Which of these 13 sulfur-doped crystals that contain carbon has a substitution energy of 2.6 eV, within 0.2 eV? We calculate the substitution energy for one candidate at a time, using PET-OMat-S in UPET. The table below lists the change in volume per atom for each candidate, taken from earlier calculations.

```
candidate   crystal structure                     defect  change in volume (%)
HfTiSiC                Pmc2_1  S-doped, cell of 32 atoms                   2.4
TiMo3C2N2               P-3m1  S-doped, cell of 32 atoms                   2.3
BC2N                     Pmm2  S-doped, cell of 32 atoms                   5.1
Zr5Sn2C3                 R-3m  S-doped, cell of 30 atoms                   2.0
Hf4C3N                   R-3m  S-doped, cell of 32 atoms                   2.2
ZrTi2CN2                 I4mm  S-doped, cell of 30 atoms                   3.9
Zr3Hf3C2N2                 Pm  S-doped, cell of 30 atoms                   2.6
YB2C2                  P4/mbm  S-doped, cell of 40 atoms                   2.7
ZrHf2C3                  Immm  S-doped, cell of 30 atoms                   2.5
Hf2Mo2CN                 Cmmm  S-doped, cell of 24 atoms                   4.0
Sc2Nb2BC                   Cm  S-doped, cell of 24 atoms                   2.3
Ti2CrCN2                P-3m1  S-doped, cell of 24 atoms                   4.0
Hf2TiCN2                 P3m1  S-doped, cell of 24 atoms                   3.4
```

For sulfur-doped crystals that contain carbon, a larger change in volume per atom mostly goes with a higher substitution energy, as earlier results show. That helps us decide which candidate to try.

The first candidate is S-doped Sc2Nb2BC, which gives −1.1 eV.

Since the result is too low, the next candidate should have a larger change in volume per atom. We take S-doped Hf2TiCN2 (3.4 %) and get 0.5 eV.

If we draw a straight line through the last two results, the target falls at a change in volume per atom of about 4.8 %. The closest remaining candidate is S-doped BC2N (5.1 %), which gives 9.4 eV.

The linear estimate from the last two results is a change in volume per atom of about 3.8 %. Among those left, S-doped ZrTi2CN2 is nearest at 3.9 %, and its result is 2.9 eV.

This search ends without finding the crystal we wanted. According to the results so far and the rule we used to choose candidates, its change in volume per atom should lie between 3.4 % and 3.9 %. None of the untried candidates has a change in volume per atom in that range. Over all four runs, the closest result was the one for S-doped ZrTi2CN2, at 2.9 eV.